The aim here is to find the share of Si replaced by Sn at which Si3N4 (P6_3/m) has a mean nearest-neighbour distance of 1.9430 Å, within 0.0200 Å, using r2SCAN calculations in VASP 6.6.1. Runs are possible at 0, 16.7, 50, 83.3 and 100 % and at no other setting.

Starting at 16.7 % gives a value of 1.7475 Å. Too low. A single run cannot indicate the direction of change, so we try 0 % next, which gives 1.7313 Å. This moved away from the target. Going in the opposite direction, 50 % gives 1.8131 Å. The step was not large enough. Going on to 83.3 % gives 1.9486 Å. This lies within the tolerance, so the search ends. An interpolation between the runs puts the exact target of 1.9430 Å at roughly 81.9 %.